At which shear strain between [100] and [010] does the mean nearest-neighbour distance of Fe9Pd2Pt (Cmmm) reach 2.5626 Å, to within 0.0008 Å? Calculations with PBEsol in VASP answer this. The choice is restricted to 0, +1.8, +3.6 and +5.4 %.

At 0 %, the first calculation gives 2.5793 Å. +3.6 % comes next and gives 2.5735 Å. The opening run, made at the end of the range, came out too high, which left only one direction to search. The step was in the right direction but fell short. A run at +5.4 % gives 2.5625 Å. The result is within the tolerance. The search is complete after three runs.